At which biaxial strain in the (001) plane does the volume per atom of Si3GeSn2C4 (R3m) come to 14.73 Å³, within 0.04 Å³? We run r2SCAN calculations in the unnamed code to find out. We restrict the search to 0, +1, +2 and +3 %, since the setup allows runs at these settings only.

We begin with a run at +2 %, which gives 15.00 Å³. The current value is too high, and stretching a crystal usually gives it more volume. The next run therefore uses +1 % and returns 14.75 Å³. That meets the tolerance, and the search for 14.73 Å³ ends here.